**Identification of a crystal with a specified formation energy among crystals of space group I-4m2**

Among 10 crystals of space group I-4m2, a crystal with a formation energy of -2.561 eV/atom (tolerance 0.090 eV/atom) was sought. Each candidate was calculated in turn with SevenNet-0 in SevenNet 0.13.0.

The volume per atom of each candidate was already known from earlier calculations and is listed below.

| candidate | volume per atom (Å³) |
|---|---|
| ZrHfGe2O8 | 12.0 |
| InB2AsP2 | 16.2 |
| TaNbB2O8 | 9.2 |
| Zr2SiSnO8 | 12.5 |
| Lu2VAsS8 | 24.0 |
| ZrCoNiSi2 | 13.7 |
| ZrHfSi2O8 | 11.2 |
| ScGeSbTe2Se2 | 28.7 |
| Zr2TiSnO8 | 13.2 |
| ZrHfC2O8 | 9.7 |

The candidates were ordered using a trend found in earlier results for crystals of space group I-4m2: those with a larger volume per atom mostly had a higher formation energy. The initial candidate, InB2AsP2, yielded a formation energy of -0.056 eV/atom. The value was above the target. TaNbB2O8 followed, with a smaller volume per atom of 9.2 Å³, and yielded -2.618 eV/atom. This crystal satisfied the criterion, and the search was closed.